## Finding the biaxial strain in the (0001) plane that gives LaAlH6 (R-3m) a chosen volume per atom

At which biaxial strain in the (0001) plane does LaAlH6 (R-3m) reach a volume per atom of 9.220 Å³, within 0.010 Å³? We answer this with PBEsol calculations in GPAW. Runs can only be done at -0.5, 0, +0.5 and +1 %.

At +0.5 %, the first result is 9.396 Å³. The value so far is too high. Since stretching a crystal usually gives it more volume, the next run uses 0 %, which gives 9.309 Å³. Linearly, the last two runs point to about −0.51 %. Running at −0.5 %, the nearest available, yields 9.222 Å³. This lies within the tolerance of the target, so the search ends after three runs.